Share of O replaced by N and the lattice parameter b of Si3GeO8 (C2/m)

At which share of O replaced by N does the lattice parameter b of Si3GeO8 (C2/m) reach 5.484 Å, within 0.002 Å? Calculations with PBEsol in Quantum ESPRESSO answer this. The available settings are 0, 4.17, 6.25 and 12.5 %. No others can be used.

First, a run at 0 %. It gives 5.467 Å.

The search started from an extreme setting. That run gave a value that was too low. All remaining settings therefore lie on one side. The next choice was 4.17 %, which gave 5.479 Å.

A straight line through the last two runs reaches the target at about 5.9 %. The nearest available setting is 6.25 %. It gives 5.487 Å.

Two neighbouring settings, 4.17 % and 6.25 %, bracket the target of 5.484 Å. Their results both fall outside the tolerance. No other settings lie between them. The best is 6.25 %, with 5.487 Å. Interpolating in a straight line gives about 5.5 %.